**Searching crystals that contain nitrogen for a wanted effective electron mass**

The goal is an effective electron mass of 0.14 mₑ, within 0.02 mₑ. The candidates are 11 crystals that contain nitrogen. We compute them one by one using GLLB-SC in GPAW. All structures had already been relaxed with PBEsol. The values here were calculated on those structures. We start from what earlier calculations give us. That is the minimum direct gap of every candidate, listed below.

```
candidate	minimum direct gap (eV)
Al2GaN3 (P3m1)	4.814
Ga3P2N (Cc)	1.973
SiGe5N8 (R-3m)	3.875
GaAl3N4 (I-42m)	5.474
SiGe3Sn2N8 (Cm)	2.214
Zr2SiGe3N8 (Cm)	2.174
LiCNO (R3m)	8.188
AlN (wurtzite)	6.448
TiCdN2 (R-3m)	2.363
AgCNO (R3m)	3.736
Sn3N4 (I-43d)	1.258
```

Earlier results for crystals that contain nitrogen show a trend. Those with a larger minimum direct gap mostly have a larger effective electron mass. We use this to guide the choice.

1. First up is AgCNO, which gives 0.70 mₑ.
2. Above target. We go to Ga3P2N, with its smaller minimum direct gap of 1.973 eV, and get 0.15 mₑ.

This is close enough to 0.14 mₑ. So this crystal is the one we wanted.